We want the density of Co9CuAg2 (Pm) to be 19.244 g/cm³, within 0.500 g/cm³, and vary the share of Co replaced by Ir to get there. The calculations use PBEsol in the unnamed code. Possible runs are restricted to the settings 0, 11.1, 66.7, 77.8 and 100 %.

We start at 66.7 % and obtain 16.665 g/cm³.

The value is below the target. With a single point the direction is not yet known, so we try 100 % next and get 19.492 g/cm³.

Since this lies within the tolerance, the setting is accepted and the search ends.